We want to find the pressure at which the mean nearest-neighbour distance of SrSiSb (R3) comes to 2.771 Å, to within 0.001 Å, using PET-MAD-S 1.6 calculations in UPET 0.3.1. Only the settings 0, 0.5, 1 and 1.5 GPa are available for runs.

At 0.5 GPa, the starting point, the result is 2.780 Å.

Our current value was too high. Physics helps here: pressure usually brings the atoms closer together. That fixes the side of the next setting, 1.5 GPa, and the run there gave 2.763 Å.

From a linear estimate through the last two points, the target lies near 1.03 GPa. We ran the closest available setting, 1 GPa, and obtained 2.771 Å.

That meets the target of 2.771 Å within the tolerance, which ends the search after three runs.